PtRhW6 (P4/mmm): biaxial strain in the (001) plane needed for a given in-plane stress

At which biaxial strain in the (001) plane does PtRhW6 (P4/mmm) have an in-plane stress of -6.39 GPa? Tolerance 0.50 GPa. Runs use r2SCAN in VASP. Settings are limited to -2, -1, +1 and +2 %. Other values cannot be run.

Started at +2 %. Result: 4.04 GPa. The result is too high. From physics, more stretching needs more tensile stress. So the search goes to +1 %. It gives 2.45 GPa. Step helped, but too small. Continued to -1 %. Value: -2.86 GPa. A line through the last two points hits the target near -2.3 %. Closest option is -2 %. Got -6.07 GPa. This meets the target of -6.39 GPa. Done after four runs.